Calculations with r2SCAN (VASP 6.6.1) were run on one candidate after the other to find which of 10 films that contain aluminium has a band gap of 1.9 eV, with a tolerance of 0.1 eV. The mean nearest-neighbour distance of each candidate, known from earlier calculations, is listed in the following table.

```
candidate           crystal structure    film  mean nearest-neighbour distance (Å)
AlGa2Sb3(100)                    Imm2   6.5 Å                                2.654
AlInAs2(11-20)                    R3m   8.4 Å                                2.485
Al2O3(100)                       C2/m  17.4 Å                                1.783
Al3SbPN(010)                       Cm   3.6 Å                                2.024
AlRu(110)                   CsCl type   4.2 Å                                2.542
Al3GaIn2As3P3(010)                 Cm  12.1 Å                                2.400
ScAlN2(11-20)                    P3m1   6.7 Å                                1.887
AlGa2SbAs2(100)                 I-4m2   8.2 Å                                2.475
Al3GaInP5(11-20)                  R3m   7.8 Å                                2.348
Al2Ni(100)                       C2/m  12.8 Å                                2.486
```

For films that contain aluminium, earlier results indicate that the band gap is mostly smaller where the mean nearest-neighbour distance is larger. This relation was used to choose candidates.

1. The search opens with AlGa2Sb3(100), whose band gap comes out at 0.3 eV.
2. Since the value is below the target, the next choice is Al3GaInP5(11-20), whose mean nearest-neighbour distance is smaller at 2.348 Å. The result is 1.7 eV.
3. Since the value falls short, a candidate with a smaller mean nearest-neighbour distance comes next. That is Al3SbPN(010) (2.024 Å), which gives 2.2 eV.

No crystal meeting the criterion was found. Taken together, the computed results and the search rule place the required mean nearest-neighbour distance between 2.024 Å and 2.348 Å, and none of the candidates not yet computed lies in this window. The nearest value obtained was 1.7 eV, for Al3GaInP5(11-20).